Target volume per atom for SnBi2Te4 (I-4m2): a search over pressure

At which pressure does the volume per atom of SnBi2Te4 (I-4m2) come to 34.902 Å³, within 0.200 Å³? Calculations with PBE, run in CP2K, are used to settle this. Calculations are limited to a fixed set of settings, namely 0, 1, 2, 3 and 4 GPa.

At 0 GPa, the starting point, the result is 36.692 Å³. It is known that pressure lowers the volume per atom. With the value so far too high, the workflow continues on the side this indicates and calculates 1 GPa, which yields 35.703 Å³.

A straight line through the last two runs reaches the target at about 1.8 GPa. The nearest available setting is 2 GPa, which gives 34.842 Å³. Since the result falls inside the tolerance, the search is complete after three runs.